**Which pressure gives CaSe (rock salt) the mean nearest-neighbour distance we want?**

For CaSe (rock salt), the aim is a mean nearest-neighbour distance of 2.8865 Å, within 0.0050 Å. The question is what pressure gets there, and revPBE+D3(BJ) calculations in CP2K 2026.2 answer it. The calculations can only be run at a fixed set of settings: 0, 1.5, 3 and 6 GPa.

A first calculation is made at 0 GPa. It returns 2.9340 Å. The result so far is too high, and physics points the way: pressure usually brings the atoms closer together. Moving accordingly to 1.5 GPa gives 2.9076 Å. Drawing a straight line through the last two results points to roughly 2.7 GPa. The closest setting on offer, 3 GPa, yields 2.8839 Å. This lands close enough to the target of 2.8865 Å, and the search stops there.